### Biaxial strain in the (0001) plane required for a given volume per atom of Ti2Ta2NbC5 (R3m)

The target is a volume per atom of 10.72 Å³ for Ti2Ta2NbC5 (R3m), to within 0.01 Å³. The setting varied is biaxial strain in the (0001) plane, and each run uses PET-MAD-S 1.6 in UPET. Calculations are available only at the following settings: -1.5, -1, -0.5 and 0 %.

The first run, at 0 %, gives 10.79 Å³.

The value so far is too high. Since stretching a crystal usually gives it more volume, the next setting is -0.5 %, on the side this points to. It gives 10.72 Å³.

With that, the result lies within the tolerance, and the search stops after two runs.